Which of 12 point defects in crystals that contain sulfur has a change in volume per atom of 2.880 %, within 0.100 %? The change in volume per atom is calculated for one candidate at a time with PBE+D3(BJ) in GPAW. The distance to the site's neighbours of each candidate has been calculated before. The table that follows reports these results.

```
candidate,crystal structure,defect,mean distance to neighbours (Å)
WSnSeS3,P3m1,"Bi-doped, −1% biaxial strain in the (0001) plane, cell of 24 atoms",2.882
SnS2,P6_3mc,"As-doped, cell of 24 atoms",2.742
YBi2SbS6,Cm,8.33% Br,3.083
GaInS2,P-6m2,25% Cd,2.535
TaMo3Se3S5,Pm,10% Cl,2.490
W2SeS3,P3m1,"I-doped, cell of 36 atoms",2.801
VSbS4,P-6m2,"Pb-doped, cell of 24 atoms",2.673
MoSeS,P-3m1,"As-doped, cell of 36 atoms",2.528
MoSnS4,P-6m2,"P-doped, cell of 24 atoms",2.464
ZrHfSe2S2,Pm,"Sb-doped, cell of 24 atoms",2.910
ZrTi2S6,P-3m1,"Sc-doped, cell of 36 atoms",2.512
TaMoSe3S,P3m1,"16.7% As, +1% biaxial strain in the (0001) plane",2.718
```

For point defects in crystals that contain sulfur, previous results link the two properties. A larger distance to the site's neighbours usually comes with a larger change in volume per atom. This guides the choice.

The search starts with Sc-doped ZrTi2S6. The result is -1.405 %.

The result falls short of the target. We therefore turn to YBi2SbS6 with 8.33% Br, whose distance to the site's neighbours of 3.083 Å is larger. Its value is 2.843 %.

This meets the target of 2.880 % within the tolerance. The crystal sought has been found after two runs.